This search asks which of 8 crystals of space group I4_1/amd reaches a net spin moment per atom of 0.257 μB, within 0.060 μB. The net spin moment per atom is computed for a single candidate at each step, with PBEsol in GPAW 26.7.0.

Here is the mean nearest-neighbour distance of each candidate, as found in earlier calculations.

```
candidate  mean nearest-neighbour distance (Å)
FeCo                                    2.4515
FeNi                                    2.4828
VO2                                     1.9096
CaTi2S4                                 2.4487
FePt                                    2.6522
Cu2OF2                                  1.9072
MgFe2O4                                 1.9901
Cu2SiO4                                 1.7375
```

In earlier results for crystals of space group I4_1/amd, mean nearest-neighbour distance and net spin moment per atom mostly rise together: a larger mean nearest-neighbour distance tends to mean a larger net spin moment per atom.

The search begins with FeNi, which gives 1.632 μB. Since the result is above the target, we pick a crystal with a smaller mean nearest-neighbour distance, namely Cu2OF2 (1.9072 Å). It gives 0.376 μB. We need to come down, so we try a smaller mean nearest-neighbour distance: Cu2SiO4 at 1.7375 Å, which gives 0.271 μB. With this result within the tolerance, we have found our crystal after three runs in total.